Which biaxial strain in the (0001) plane gives Si4Sn (R3m) the wanted band gap

Finding the biaxial strain in the (0001) plane at which the band gap of Si4Sn (R3m) is 0.32 eV, within 0.01 eV, took several r2SCAN calculations in the unnamed code, which I describe below. The settings open to us are -0.75, 0, +0.75 and +1.5 %, and no other values can be run.

My starting point was 0 %, and the result there was 0.25 eV.

Since the result was too low and one point alone gives no direction, I added a run at +0.75 %, which came out at 0.32 eV.

Since this lies within the tolerance, the search was complete after two runs.